This search runs through 9 crystals with the wurtzite structure, one calculation at a time, until one has a minimum direct gap of 4.239 eV, within 0.100 eV. All calculations use revPBE in GPAW 26.7.0. The crystal structures used here had been relaxed beforehand with a different method, PBEsol.

The mean atomic mass needs no new calculation, since it is known for every candidate. Here it is.

```
candidate  mean atomic mass (u)
CdTe                     120.00
AlN                       20.49
MgS                       28.18
CdS                       72.23
ZnS                       48.72
MgTe                      75.95
ZnTe                      96.49
BAs                       42.87
BN                        12.41
```

Previous results for crystals with the wurtzite structure point to a pattern. Those with a higher mean atomic mass tend to have a smaller minimum direct gap, and this pattern steers the search. Starting with BN, we find a minimum direct gap of 8.351 eV. Too high, so we move to a higher mean atomic mass. The choice is MgTe, whose mean atomic mass is 75.95 u, and its result is 2.492 eV. A straight line through the last two results puts the target at a mean atomic mass of about 57.00 u. Of the candidates left, ZnS comes nearest (48.72 u), and it gives 2.389 eV. With ZnS, the value went the wrong way despite the rule of thumb. Clearly the mean atomic mass is not the only factor, and the search continues. To bring the value up toward the target, we take AlN, with a lower mean atomic mass of 20.49 u. Its result is 4.207 eV. The target of 4.239 eV has now been reached closely enough, and this crystal ends the search after four runs.